Using MACE-MPA-0 in MACE 0.3.16, we calculate the density of one candidate after another from 15 crystals of three elements until one comes within 0.300 g/cm³ of 10.883 g/cm³. The table below gives the mean atomic mass of each candidate, which is known in advance.

```
candidate,structure,mean atomic mass (u)
MgSO4,Pnma,20.06
Ag3PO4,R3c,52.32
WMoO6,P4mm,46.97
Mn2GaPt,Pmmm,93.67
HfNbO4,P-42_1m,55.90
BaCO3,C2/m,39.47
Al3CoNi2,P-3m1,42.88
GeSnSe4,Imma,84.54
Pt2SiGe,P2_1/m,122.72
VSnO2,R-3m,50.41
ZrTi3O8,Cmmm,30.23
MnCd3O4,Pm-3m,57.02
InCuO2,R3m,52.59
Ru4SiGe,P-6m2,84.17
WSiGe,Fmm2,94.85
```

Since earlier results for crystals of three elements show the density mostly to be higher when the mean atomic mass is higher, the candidates are chosen with this in mind.

1. The search begins with ZrTi3O8, for which the calculation gives 4.435 g/cm³.
2. The result is below the target. We therefore move to a higher mean atomic mass and take Mn2GaPt (93.67 u), which gives 10.872 g/cm³.

Since this agrees with 10.883 g/cm³, the crystal sought has been found, after two runs.